For VC (rock salt), the pressure giving a Fermi velocity of 4.859 ×10⁵ m/s, to within 0.020 ×10⁵ m/s, was sought through a series of calculations with PBEsol in Quantum ESPRESSO. Only the settings 0, 5, 10, 15 and 20 GPa were open to calculation.

The search began at 0 GPa, where the calculation gave 4.818 ×10⁵ m/s.

At the outermost setting, the first run had returned a value below the target. The search continued on the one remaining side with 5 GPa, which gave 4.897 ×10⁵ m/s.

0 GPa and 5 GPa were neighbouring settings, and the target of 4.859 ×10⁵ m/s lay between their results, but neither result was within the tolerance. The closer one came from 5 GPa, with 4.897 ×10⁵ m/s. A straight line between the two results reached 4.859 ×10⁵ m/s at about 2.6 GPa.